# Choosing among crystals of the NiAs type to match a set lattice parameter a

We want to find, among 10 crystals of the NiAs type, one with a lattice parameter a of 2.763 Å, give or take 0.050 Å. Candidates are calculated one after another with CHGNet 0.3.0 in the chgnet package. The table below gives the mean atomic mass of each candidate, which is already known.

| candidate | mean atomic mass (u) |
|---|---|
| RhSn | 111 |
| AuSn | 158 |
| PtTe | 161 |
| NiAs | 67 |
| HfN | 96 |
| CrTe | 90 |
| PbTe | 167 |
| VP | 41 |
| HfP | 105 |
| FeSi | 42 |

The choice is guided by earlier results for crystals of the NiAs type, in which candidates with a higher mean atomic mass mostly have a larger lattice parameter a. A first calculation, for RhSn, yields a lattice parameter a of 3.986 Å. This is above the target, so we move to a crystal with a lower mean atomic mass, namely FeSi (42 u), which gives 2.753 Å. That matches the target of 2.763 Å, and the search stops after two runs.